**Screening crystals that contain magnesium for a set band gap**

The task is to find, among 8 crystals that contain magnesium, a crystal with a band gap of 4.39 eV give or take 0.10 eV. We work through the candidates one by one, using B3LYP in the unnamed code. The atomic positions and cell shapes were relaxed in advance, using PBEsol. We already know the mean atomic mass of all candidates, as the following table shows.

| candidate | mean atomic mass (u) |
|---|---|
| MgPb3Te2Se2 (R3m) | 132.38 |
| MgGaInO4 (R3m) | 38.98 |
| La2MgMnO6 (R-3) | 45.31 |
| MgZn3S4 (P3m1) | 43.59 |
| Mg3HgTe3S (Pmm2) | 86.05 |
| MgHg4S5 (I-4m2) | 98.70 |
| Mg3Zn2O5 (I4/mmm) | 28.37 |
| MgZnO2 (P3m1) | 30.42 |

When choosing among crystals that contain magnesium, it helps that a higher mean atomic mass has mostly gone with a smaller band gap in earlier results for such crystals. We let this guide the search.

Our first calculation is for MgZnO2, with a result of 3.75 eV. That is too low, so next we take a crystal with a lower mean atomic mass: Mg3Zn2O5, whose mean atomic mass is 28.37 u. It gives 4.47 eV. So this crystal is the one we were searching for, and we can stop here.